## Biaxial strain in its plane as a handle on the film height of GeSb2Te3Se (single layer)

The goal is a film height of 10.85 Å, within 0.05 Å, for GeSb2Te3Se (single layer). The setting to adjust is the biaxial strain in its plane, and each run uses PET-MAD-S 1.6 in UPET. You may choose from -1.5, 0, +1.5 and +3 %, and no other settings are possible.

Starting at 0 %, the result is 10.99 Å. This is too high, and a single run does not show which way to go, so a second run is made at +1.5 %. It gives 10.74 Å. No setting meets the tolerance. The target of 10.85 Å lies between the results for 0 % and +1.5 %, two neighbouring settings, but neither is close enough. The closer one is +1.5 %, with 10.74 Å. A straight line between the two results reaches 10.85 Å at about +0.8 %.